## Solving for the share of Al replaced by Ga at which LiAlO2 (P3m1) reaches a target density

The share of Al replaced by Ga is varied for LiAlO2 (P3m1). The aim is a density of 2.6 g/cm³, with a tolerance of 0.1 g/cm³. MACE computes each run with MACE-MPA-0. The available settings are 0, 33.3, 66.7 and 100 %. No others can be used.

First run: at 100 %, the value is 4.0 g/cm³. An extreme setting was tried first. The value there is too high. Only one direction is left open. Setting 66.7 % is run next. It yields 3.6 g/cm³. The step helped, but not enough. We continue to 33.3 %. This gives 3.1 g/cm³. The last step went the right way but not far enough. So the next run is at 0 %, further on. It gives 2.6 g/cm³. The target of 2.6 g/cm³ is met within the tolerance. The search stops here.